# Screening crystals that contain sulfur for formation energy

This entry seeks, among 15 crystals that contain sulfur, one with a formation energy of -0.712 eV/atom, within 0.090 eV/atom. The formation energy is calculated for one candidate at a time with PBE in VASP 6.6.1.

Known values of mean atomic mass for all candidates are listed below.

| candidate | mean atomic mass (u) |
|---|---|
| Ga2S3 (Cc) | 47.13 |
| Hg4Te2SeS (Pm) | 146.07 |
| Ca3GeS (Pm-3m) | 44.98 |
| Pt3Pb2TeS (R3m) | 165.61 |
| Sc4S3O3 (P2/m) | 32.40 |
| Sc2GaInS6 (R3) | 46.68 |
| In4CdAs4S (R3m) | 90.34 |
| Ge3SeS2 (I4/mmm) | 60.16 |
| ScCuS2 (Pmn2_1) | 43.16 |
| Sn3SeS2 (C2/c) | 83.20 |
| Ca4Al6SO12 (I-43m) | 23.75 |
| Mg3AlBS6 (Pmn2_1) | 27.55 |
| CuBiSCl2 (Cmcm) | 75.10 |
| Na2P2Te3S3 (Cm) | 58.69 |
| ZnPbS2 (P3m1) | 84.17 |

For crystals that contain sulfur, earlier results show that the formation energy is mostly higher where the mean atomic mass is higher. This rule guides which candidate comes next. A first calculation, for Ca3GeS, yields -0.936 eV/atom. The value is below the target. A candidate with a higher mean atomic mass, Na2P2Te3S3 at 58.69 u, gives -0.343 eV/atom. A straight line through the last two results puts the target at a mean atomic mass of about 50.16 u. Of the remaining candidates, Ga2S3 comes nearest (47.13 u) and gives -0.659 eV/atom. The search ends here, since this crystal meets the target of -0.712 eV/atom.